Finding the pressure at which SrSc2HfO6 (Imm2) reaches a target band gap

Which pressure gives SrSc2HfO6 (Imm2) a band gap of 3.859 eV, within 0.005 eV? Runs with PBEsol in VASP are carried out until this is settled. Only the settings 0, 4, 8 and 16 GPa can be used in the calculations.

We begin at 8 GPa and obtain 3.880 eV. This is too high. Since a single run does not show in which direction to proceed, a second run is made at 0 GPa. It gives 3.826 eV. A straight line through the last two runs reaches the target at about 4.9 GPa. The nearest available setting is 4 GPa, which gives 3.856 eV. This result lies within the tolerance of the target, and the search ends here.